Finding the biaxial strain in the (10-10) plane that gives LiOsO3 (R-3c) a chosen mean nearest-neighbour distance

Task: find the biaxial strain in the (10-10) plane that gives LiOsO3 (R-3c) a mean nearest-neighbour distance of 1.9158 Å, within 0.0020 Å. The answer comes from PET-MAD-S 1.6 calculations done in UPET 0.3.1. Only -1.5, 0, +1.5 and +3 % are possible as settings for the runs.

A first run at 0 % gives 1.9034 Å.

The current result is too low, and stretching a crystal usually moves its atoms apart. The search therefore continues with +3 %, which gives 1.9282 Å.

Drawing a straight line through the last two results puts the target near +1.5 %. The next run is at +1.5 %, the nearest setting available, and gives 1.9161 Å.

This is within the tolerance. The search is complete.